The question is at which biaxial strain in the (001) plane the density of ZrHfTi2O8 (P-1) reaches 5.91 g/cm³, to within 0.01 g/cm³. We answer it by calculation with CHGNet 0.3.0 in the chgnet package. We should keep in mind that runs can only be made at the following settings: -2, -1, 0, +1 and +2 %.

The first calculation is done at +1 %. It gives 5.73 g/cm³. The value so far is too low. Since stretching a crystal usually lowers its density, the next setting should lie on the side this indicates, and so we take 0 %, which gives 5.79 g/cm³. A linear estimate from the last two runs puts the target at roughly −2.0 %. The nearest setting is −2 %, which gives 5.91 g/cm³. That meets the tolerance, and we can stop after three runs.